The question here is simple: which pressure gives H3SeC4 (P2_1/c) a band gap of 2.148 eV, to within 0.020 eV? We answer it step by step with LDA calculations in GPAW. These calculations start from crystal structures that had been relaxed with another method, namely HSE06+D3. Runs are possible at 0, 1, 2, 3 and 4 GPa, and at no other settings in between or beyond these.

A first run at 3 GPa returns 2.200 eV. Too high, then. One run alone does not show the direction, so we also run at 2 GPa, which gives 2.269 eV. Fitting a straight line to the last two runs puts the target at about 3.8 GPa. Running at the nearest available setting, 4 GPa, we obtain 2.140 eV. That falls within the tolerance, and the search is complete.